Locating the biaxial strain in the (10-10) plane at which Cr2O3 (R-3c) attains a required strain normal to the plane

The aim here is to find the biaxial strain in the (10-10) plane for which Cr2O3 (R-3c) has a strain normal to the plane of -1.731 %, to within 0.200 %. Calculations were carried out with VASP at the r2SCAN level. Runs are available at -2, -1, +1 and +2 % and at no other settings.

We began at -1 %, which yields 0.971 %. The current value is too high. As a crystal that is stretched in a plane usually gets thinner across it, the appropriate next setting is +2 %, and this yields -1.802 %.

This lies within the tolerance, and the search ends here. Interpolated between the calculated settings, the exact value -1.731 % lies at approximately +1.92 %.